Goal: find the strain along [1-100] under uniaxial stress at which MgZn5O6 (P3m1) has a volume per atom of 11.769 Å³ within 0.010 Å³, using PET-MAD-S 1.6 calculations in UPET. At settings other than -3, -1.5, 0, +1.5 and +3 %, no runs can be done.

With 0 % as the starting point, the value is 11.800 Å³. So far the result is too high. Because stretching a crystal usually gives it more volume, the search turns to -3 %. The run there gives 11.697 Å³. By a linear estimate, the target lies at about -0.9 %. Running at the nearest setting, -1.5 %, yields 11.751 Å³. Between -1.5 % and 0 % lies the target, 11.769 Å³, but neither of these neighbouring settings comes within the tolerance. -1.5 % gives the closest result, 11.751 Å³. Interpolating linearly between the two results gives an estimate of about -0.9 %.